**Search over biaxial strain in its plane for a prescribed minimum direct gap of ZrHf2S6 (single layer)**

The question is at which biaxial strain in its plane the minimum direct gap of ZrHf2S6 (single layer) equals 1.35 eV, to within 0.02 eV. It is answered by PBEsol calculations carried out in Quantum ESPRESSO. Runs are available only at the following settings: -2, -1, 0, +1 and +2 %.

Run 1, at 0 %: 1.17 eV.

This is below the target. One run does not show in which direction to move, so a second run is made at +1 %. It gives 1.27 eV.

A straight line through the last two runs reaches the target at about +1.8 %. The nearest available setting is +2 %, which gives 1.36 eV.

This value lies within the tolerance around the target of 1.35 eV, so the search stops here.